Looking for the pressure that gives Ti (hcp) a mean nearest-neighbour distance of 2.81 Å (within 0.01 Å). Using MACE-MPA-0 in MACE 0.3.16. Settings are limited to 0, 4, 8, 12 and 16 GPa. Other values cannot be run.

First run at 16 GPa: 2.79 Å. 8 GPa is next, because pressure usually brings the atoms closer together and the value so far is too low. It gives 2.84 Å. By a straight line through the last two points, the target lies at about 12.8 GPa. The run at 12 GPa, the closest setting available, gives 2.81 Å. Close enough to 2.81 Å. Search done after three runs.